**Search of crystals that contain carbon for a target shear modulus**

Among 9 crystals that contain carbon, one with a shear modulus of 73.97 GPa, within 5.00 GPa, is sought. Calculations use MACE-MPA-0 in MACE 0.3.16, one candidate per run.

For each candidate, formation energy is already available from earlier calculations:

| candidate | formation energy (eV/atom) |
|---|---|
| Ti2Si3C5 (R3m) | -0.1659 |
| NbAlCO (P3m1) | -0.9499 |
| Ti6ZnAlC2 (P4/mmm) | -0.5574 |
| Rb4AuIrC4 (P-3m1) | 0.0282 |
| Zr2HfCN2 (P-3m1) | -1.5274 |
| Zr5NbC3N3 (P3m1) | -1.2702 |
| Ta2Nb2VC5 (R3m) | -0.5400 |
| Ti2W2C3N (Fmm2) | -0.3707 |
| TaNb4CN4 (P3m1) | -0.8753 |

Among crystals that contain carbon, formation energy and shear modulus mostly move in opposite directions in earlier results: a higher formation energy goes with a lower shear modulus. The search uses this.

The first candidate is TaNb4CN4, with a shear modulus of 139.04 GPa. Since the value exceeds the target, Ti2W2C3N is chosen next for its higher formation energy of -0.3707 eV/atom. Result: 132.29 GPa. The result is above the target, so the next candidate has a higher formation energy: Rb4AuIrC4, at 0.0282 eV/atom. It gives 15.68 GPa. From a straight line through the two latest results, the target corresponds to a formation energy of about -0.1712 eV/atom. The next candidate is Ti2Si3C5, at -0.1659 eV/atom, with a result of 79.90 GPa. After four runs, the search ends with no crystal found. On the evidence and the guiding rule, the required formation energy lies between -0.1659 eV/atom and 0.0282 eV/atom, and no remaining candidate has a formation energy in that range. The nearest value obtained was that of Ti2Si3C5, 79.90 GPa.